To find the share of Fe replaced by Al that brings the density of FeCo (CsCl type) to 7.2 g/cm³ within 0.1 g/cm³, a series of PET-OMat-S calculations was run in UPET. Calculations are, however, available only at 0, 25, 50, 75 and 100 %, so the answer must be drawn from these settings alone.

The first run, at 100 %, gives 6.2 g/cm³.
At the extreme setting tried first, the value came out too low. This leaves only the settings on one side of it, and of these 50 % is the next to be tried, yielding 7.2 g/cm³.
The target of 7.2 g/cm³ is thereby met to within the tolerance, and the search stops here.